Finding the pressure that gives B6PN5 (P-62m) a target change in volume per atom

Target: a change in volume per atom of -6.7 % for B6PN5 (P-62m), give or take 0.4 %. The setting to find is the pressure. Calculations are done with rev-vdW-DF2 in VASP. The available settings are 1.5, 3, 4.5 and 6 GPa. There are no runs at any other setting.

The first run is at 1.5 GPa and gives -4.0 %. Too high at an extreme setting means the search can only move one way. The next run uses 4.5 GPa and returns -9.1 %. A straight line through the last two runs reaches the target at about 3.1 GPa. The nearest available setting is 3 GPa, which gives -6.8 %. Inside the tolerance. The search finishes after three runs.